Biaxial strain in the (0001) plane as a means of setting the minimum direct gap of BN (wurtzite)

This study seeks the biaxial strain in the (0001) plane that brings the minimum direct gap of BN (wurtzite) to 8.123 eV, within 0.020 eV, by means of PBE calculations with Quantum ESPRESSO. Runs could be performed exclusively at -0.75, 0, +0.75 and +1.5 %, and no intermediate settings were considered.

The first run, at 0 %, gives 8.242 eV. The value lies above the target. To establish the direction of change, a second run at +1.5 % is made, giving 8.004 eV. A linear estimate from the last two runs gives about +0.75 %. The nearest setting that can be used is +0.75 %, yielding 8.129 eV. This value lies within the tolerance, and the search therefore ends after three runs.